Among 10 crystals that contain magnesium, the one sought has a density of 2.65 g/cm³, allowing 0.10 g/cm³. Its density is obtained candidate by candidate with PBE+D3(BJ) in Quantum ESPRESSO.

Known values of mean atomic mass for all candidates are listed below.

\begin{tabular}{lr}
\hline
candidate & mean atomic mass (u) \\
\hline
Mg3As2 (P-3m1) & 44.55 \\
MgTe (NiAs type) & 75.95 \\
MgIn3 (I4/mmm) & 92.19 \\
MgH2O2 (P-3m1) & 11.66 \\
MgSnO2 (P4/nmm) & 43.75 \\
MgTe (rock salt) & 75.95 \\
Mg2BrCl3 (C2/m) & 39.14 \\
Mg3Sb2 (P-3m1) & 63.29 \\
MgSiN2 (P-6m2) & 20.10 \\
Na2MgF4 (I4/mmm) & 20.90 \\
\hline
\end{tabular}

For crystals that contain magnesium, earlier results show that the density is mostly higher where the mean atomic mass is higher. This rule guides which candidate comes next. Starting with MgIn3 gives 6.37 g/cm³. Too high a value calls for a lower mean atomic mass. The candidate MgSiN2, with 20.10 u, is calculated next and gives 2.59 g/cm³. That value meets the target of 2.65 g/cm³, so this crystal is the one looked for.